# Reaching a wanted net spin moment per atom in Sr2MgReO6 (Fm-3m) by adjusting the pressure

We now ask at which pressure the net spin moment per atom of Sr2MgReO6 (Fm-3m) reaches 0.094 μB, to within 0.001 μB, and we answer this with calculations using PBE in VASP. Here the choice is limited: a run can be performed at 0, 5, 10 and 20 GPa, and at no other setting.

Starting at 0 GPa, we obtain 0.097 μB.

The first run was made at one end of the range of settings, and its value came out too high. Only settings on one side of it are left to try, so we turn next to 5 GPa, which gives 0.094 μB.

This meets the target of 0.094 μB within the tolerance, which brings the search to an end.